Screening crystals that contain niobium by density of states near the Fermi level

Target: density of states near the Fermi level of 0.636 states/eV per atom, tolerance 0.040 states/eV per atom, among 11 crystals that contain niobium. Density of states near the Fermi level is computed per candidate, using PBEsol in GPAW 26.7.0.

Mean nearest-neighbour distance of the candidates, from earlier calculations:

```
candidate  structure  mean nearest-neighbour distance (Å)
NbPSe           Immm                                 2.51
TaNb2VC4       I-4m2                                 2.17
NbFeCoSi       F-43m                                 2.52
CaTaNb2O6       Amm2                                 2.02
Ti2NbN3         Immm                                 2.11
Hf3Nb3Si2        R32                                 2.66
NbAl2Ru3      P4/mmm                                 2.62
ScNbSi2         Amm2                                 2.64
NbVC2           R-3m                                 2.13
TaNbP8        P4/mmm                                 2.29
MgNb3          Pm-3n                                 2.69
```

Among crystals that contain niobium, earlier results link a larger mean nearest-neighbour distance to a higher density of states near the Fermi level in most cases. The search uses this to pick the next candidate.

Run 1, NbAl2Ru3: 0.411 states/eV per atom.

The result is below target, so MgNb3, with a larger mean nearest-neighbour distance of 2.69 Å, is next. It gives 1.512 states/eV per atom.

Straight-line estimate for mean nearest-neighbour distance: 2.63 Å. Of the remaining crystals, ScNbSi2 (2.64 Å) comes closest. Result 0.711 states/eV per atom.

Search closed without a match. From the results so far and the selection rule, the wanted crystal should have a mean nearest-neighbour distance between 2.62 Å and 2.64 Å, but none of the untried candidates falls in that range. Closest result: 0.711 states/eV per atom for ScNbSi2.